This section describes a search among 9 crystals of space group R3 that contain oxygen for a band gap of 2.4 eV, with a tolerance of 0.2 eV. Calculations are performed with TPSS in VASP, one candidate at a time. The geometries are those obtained from an earlier relaxation with PBEsol.

For all candidates, the mean atomic mass is available in advance, as listed below.

```
candidate,mean atomic mass (u)
MgCuGeSnO6,37.5
FeRuBi2O6,67.1
TaNbAg2O6,58.6
Al3InO6,29.2
MgHgGeSnO6,51.2
Sc3AlO6,25.8
LiNbO3,29.6
MgZnGeSnO6,37.7
ScAl3O6,22.2
```

Candidates are selected using a trend found in earlier results for crystals of space group R3 that contain oxygen: those with a higher mean atomic mass mostly have a smaller band gap.

A first calculation is made for FeRuBi2O6, yielding 0.0 eV. The last result falls short of the target. A candidate with a lower mean atomic mass is therefore calculated: MgHgGeSnO6 (51.2 u), which yields 1.4 eV. Drawing a straight line through the last two points, the target should sit near a mean atomic mass of 39.8 u. MgZnGeSnO6 is nearest among those left, with 37.7 u, and comes out at 2.5 eV. The target is thereby met within the tolerance, and this crystal is taken as the one looked for.